Search over share of Zn replaced by Ag for the lattice parameter a of ZnS (zinc blende)

The question is which share of Zn replaced by Ag brings the lattice parameter a of ZnS (zinc blende) to 5.44 Å, within 0.01 Å. It is answered with PET-OMat-S+D3(BJ) in UPET 0.3.1. Values are available at 0, 6.25, 12.5 and 25 %. Other settings have no entries.

The search begins at 6.25 %, with a result of 5.40 Å. The result is below the target. A second run at 0 % shows the direction. It gives 5.38 Å. The result got worse, so the direction was wrong. We try 25 % instead and get 5.44 Å. The target is met within the tolerance. The search ends after three runs.